At what pressure does the density of InCuH2O2 (C2) come to 5.7 g/cm³, within 0.1 g/cm³? This is settled by calculations with VASP using PBEsol. In practice this question can only be addressed at 0, 4, 8 and 12 GPa, since these are the only settings at which runs are possible.

A calculation at 0 GPa provides the starting value of 5.2 g/cm³.

The result so far was too low, and since pressure raises the density, the next run used 4 GPa, which gave 5.7 g/cm³.

Since this meets the target of 5.7 g/cm³ within the tolerance, the search ended here, having required two runs in all.